We ask which of 12 crystals of space group Cm has an effective hole mass of 0.25 mₑ, within 0.03 mₑ. The effective hole mass is calculated with LAK in VASP 6.6.1, one candidate at a time. Structural relaxation had been carried out beforehand with r2SCAN, and these structures were used without change.

For each candidate, the table below lists the minimum direct gap obtained in earlier calculations.

<table>
<tr><th>candidate</th><th>minimum direct gap (eV)</th></tr>
<tr><td>Y3Sc4N7</td><td>1.28</td></tr>
<tr><td>Si2Sn3</td><td>0.86</td></tr>
<tr><td>GaAlP2</td><td>2.46</td></tr>
<tr><td>Zn3CdO4</td><td>0.97</td></tr>
<tr><td>Si4Ge5Sn</td><td>1.05</td></tr>
<tr><td>Al2GaIn5N8</td><td>1.25</td></tr>
<tr><td>Zn2Cd3HgTe6</td><td>0.95</td></tr>
<tr><td>Si5Ge6Pb</td><td>0.44</td></tr>
<tr><td>Al2InBN4</td><td>2.85</td></tr>
<tr><td>ZrSnPb2Se6</td><td>1.42</td></tr>
<tr><td>Si7SnC8</td><td>2.44</td></tr>
<tr><td>Al2InBAs4</td><td>0.47</td></tr>
</table>

Earlier results for crystals of space group Cm show that those with a larger minimum direct gap mostly have a larger effective hole mass. This trend guides the choice among the candidates. Starting with Si7SnC8, we obtain an effective hole mass of 0.72 mₑ. Being above the target, this result leads us to Al2GaIn5N8, which has a smaller minimum direct gap of 1.25 eV. The calculation returns 0.46 mₑ. Since the value is too high, we move to a crystal with a smaller minimum direct gap, namely Al2InBAs4 at 0.47 eV. Its result is 0.27 mₑ. That crystal meets the target within the tolerance, so the search concludes here, having taken three runs.